Search over share of Cd replaced by Zn for a target band gap of Cd5SeS4 (Imm2)

For Cd5SeS4 (Imm2), the share of Cd replaced by Zn is sought at which the band gap equals 1.78 eV to within 0.05 eV. The runs were made in VASP with PBEsol. Calculations can be carried out only at the following settings: 0, 20, 60, 80 and 100 %.

A first run was made at 0 %, giving 0.81 eV. Since the first run, at an extreme setting, gave a value that was too low, the settings on one side only are left. The next run is made with 60 %, giving 1.30 eV. Since the last step moved in the right direction but fell short, a run further on, at 80 %, was made and gave 1.52 eV. The next run was made further along, at 100 %, because the last step had not gone far enough. It gave 1.76 eV. The tolerance is met, so the search is ended here.